Biaxial strain in the (001) plane as a handle on the mean nearest-neighbour distance of GaSb (zinc blende)

Here's a search for the biaxial strain in the (001) plane at which GaSb (zinc blende) has a mean nearest-neighbour distance of 2.673 Å (tolerance 0.002 Å). All runs are r2SCAN, done in VASP 6.6.1. Runs are limited to -2, -1, 0, +1 and +2 %, and no other settings are available.

At +1 %, the first calculation comes out at 2.667 Å. As the value is too low and stretching a crystal usually moves its atoms apart, the search shifts to +2 %. That run gave 2.677 Å. The target of 2.673 Å falls between the results for +1 % and +2 %, two neighbouring settings, yet neither one is close enough. +2 % comes nearest at 2.677 Å. Interpolating linearly between them puts the target at roughly +1.6 %.